This search seeks the biaxial strain in the (001) plane for which the density of YFeCu (Imma) equals 7.083 g/cm³ within 0.009 g/cm³. All runs are CHGNet 0.3.0 calculations in the chgnet package. Only the settings -2, -1, 0, +1 and +2 % are available for calculation.

At 0 %, the first run yields 7.012 g/cm³. The last result was too low. The relevant physical fact is that stretching a crystal usually lowers its density. Accordingly, -2 % was chosen next. This run gave 7.087 g/cm³. This result matches the target of 7.083 g/cm³ within the tolerance. The search ends here, after two runs.